For Si2GeN4 (Cc), the strain along [001] under uniaxial stress is varied until the volume per atom reaches 10.376 Å³, within 0.010 Å³. Each value comes from MACE-MPA-0 in MACE 0.3.16. Only the settings -3, -2, -1 and 0 % are available for runs.

We start at -3 % and obtain 10.187 Å³. So far the result is too low. It is known that stretching a crystal usually gives it more volume, so -2 % is the next setting to try. It gives 10.252 Å³. A straight line through the last two runs reaches the target at about -0.1 %. The nearest available setting is 0 %, which gives 10.382 Å³. This meets the target of 10.376 Å³ within tolerance, and the search ends after three runs in total.